Which of 12 crystals that contain cadmium had a maximum zone-centre phonon frequency without LO shift of 141.5 cm⁻¹, within 20.0 cm⁻¹? To find out, we calculated the maximum zone-centre phonon frequency without LO shift of one candidate at a time, using MACE-MPA-0 in MACE 0.3.16. Before starting, we collected the mean nearest-neighbour distance of every candidate from earlier calculations, as shown in the following table.

| candidate | structure | mean nearest-neighbour distance (Å) |
|---|---|---|
| Zn4CdO5 | R3m | 2.01 |
| Mn2GaCdNi4 | R-3m | 2.49 |
| Zn6CdO7 | R3m | 2.01 |
| Li2CdSiSe4 | I-4 | 2.43 |
| CdTe | P6_422 | 2.90 |
| Hf2ZnCdO6 | R3 | 2.08 |
| ZrCdO3 | R-3 | 2.12 |
| CdSi2PbO7 | C2 | 1.75 |
| ZnGa4CdO8 | F-43m | 2.03 |
| ZrCdO3 | R3c | 2.12 |
| Cd7Se5S2 | R-3m | 2.83 |
| Cd2GeSn2O8 | C2/m | 2.02 |

We used a trend seen in earlier results for crystals that contain cadmium: those with a larger mean nearest-neighbour distance mostly had a lower maximum zone-centre phonon frequency without LO shift. This guided which candidate we picked.

Our first calculation was for ZrCdO3 (R-3), which gave 594.6 cm⁻¹.

Too high. We moved to a crystal with a larger mean nearest-neighbour distance and chose Cd7Se5S2, at 2.83 Å. Its result was 219.7 cm⁻¹.

Since the value was too high, the next candidate needed a larger mean nearest-neighbour distance. We took CdTe (2.90 Å), which gave 144.7 cm⁻¹.

Since this matched the target of 141.5 cm⁻¹ closely enough, we had found the crystal we wanted.